The aim is to find, among 9 crystals of space group P2/m, a crystal whose band gap is 0.585 eV, to within 0.090 eV. Candidates are calculated one after the other using rSCAN in VASP. Before these calculations, all structures had been relaxed with PBEsol.

For every candidate, the mean atomic mass is known in advance. Here it is:

| candidate | mean atomic mass (u) |
|---|---|
| HfSi3O8 | 33 |
| HfGeSn2O8 | 51 |
| Au2PdPt | 174 |
| ZrSi3O8 | 25 |
| Zr2HfNbO8 | 48 |
| TiSi3O8 | 22 |
| ZrNb2Mo3C6 | 53 |
| AgAu2Pt | 174 |
| RbYMg4Sb4 | 76 |

For crystals of space group P2/m, earlier results point to a simple pattern: the mean atomic mass and the band gap tend to move in opposite directions. A higher mean atomic mass mostly means a smaller band gap, and the choice follows from that.

1. First up is TiSi3O8, with a result of 1.572 eV.
2. That is above the target. Next comes RbYMg4Sb4, with a higher mean atomic mass of 76 u, and it gives 0.599 eV.

That is close enough to 0.585 eV, which makes this the crystal the search was after.